# Search over strain along [1-100] under uniaxial stress for a chosen density of BN (wurtzite)

The density of BN (wurtzite) was to be brought to 3.470 g/cm³, within 0.004 g/cm³, by choosing the strain along [1-100] under uniaxial stress. Each run used PBEsol in SIESTA. Runs were possible only at -1, 0, +1 and +2 %.

The search started at −1 %, which gave 3.495 g/cm³.

It is known that stretching a crystal usually lowers its density. Because the current value was too high, 0 % was chosen next. It gave 3.467 g/cm³. This was close enough to 3.470 g/cm³ to end the search. In total it took two runs.